Task: determine the share of Zn replaced by Hg for which the shear modulus of ZnSe (zinc blende) equals 28.1 GPa to within 0.5 GPa, using PET-OMAD-S calculations in UPET. The runs are restricted to 0, 25, 50 and 75 %, and no other settings are available.

At 25 % the result is 24.2 GPa.

Too low, but the direction cannot be judged from one point. A second run at 50 % gives 20.7 GPa.

Wrong direction. The next run is on the other side, at 0 %, and gives 27.9 GPa.

This is within the tolerance of the target, so the search ends here.